At what biaxial strain in the (0001) plane does the mean nearest-neighbour distance of ZnCd2HgS4 (P3m1) reach 2.484 Å, within 0.001 Å? Calculations with PBE in GPAW answer this. The choice of setting is limited to -1.6, -0.8, 0, +0.8 and +1.6 %.

The first calculation is done at 0 %. It gives 2.490 Å.

A value that is too high calls for a change of setting. It is known that stretching a crystal usually moves its atoms apart. This points to −1.6 %. With −1.6 %, the value is 2.478 Å.

The last two points, joined by a straight line, meet the target at about −0.80 %. The closest setting on offer is −0.8 %. There the value is 2.484 Å.

This is within the tolerance of the target. The search ends.